At which biaxial strain in its plane does the band gap of Pb2SeS (single layer) reach 1.739 eV, within 0.009 eV? To answer this, calculations with HSEsol in VASP are run at several settings. Before these calculations, the crystal structures had been relaxed with a different method, namely PBEsol. In answering it, we can draw only on calculations at -1.6, -0.8, 0, +0.8 and +1.6 %, the settings at which runs are possible.

We begin at 0 %, where the calculation yields 1.825 eV. The value so far lies above the target. Since one run cannot show the direction to go, we try +1.6 % next and obtain 1.920 eV.

If the last two results are joined by a straight line, the target falls at about -1.45 %. The closest setting on offer is -1.6 %, which gives 1.740 eV. Since this is within the tolerance, no further runs are needed, and the search ends after three runs.

For reference, every run discussed so far is collected in the following table, in the order in which it was carried out.

```
strain (%),band gap (eV)
0,1.825
1.6,1.920
-1.6,1.740
```